## Density of TeBr2 (rutile) as a function of pressure

Question: at which pressure does the density of TeBr2 (rutile) reach 4.705 g/cm³, within 0.050 g/cm³? We answer this with r2SCAN+D3(BJ) calculations in VASP 6.6.1. Runs are only possible at 0, 1, 2 and 4 GPa.

At 0 GPa, the first calculation gives 3.759 g/cm³. So far the result is too low. From physics, pressure raises the density. The next setting is chosen on the side this points to. 2 GPa gives 4.365 g/cm³. A straight line through the last two points hits the target near 3.1 GPa. Running at 4 GPa, the closest setting, gives 4.727 g/cm³. The result falls within the tolerance. The search is done, with three runs in total.

Here is the full list of runs. The order is the order in which they were made.

| pressure (GPa) | density (g/cm³) |
|---|---|
| 0 | 3.759 |
| 2 | 4.365 |
| 4 | 4.727 |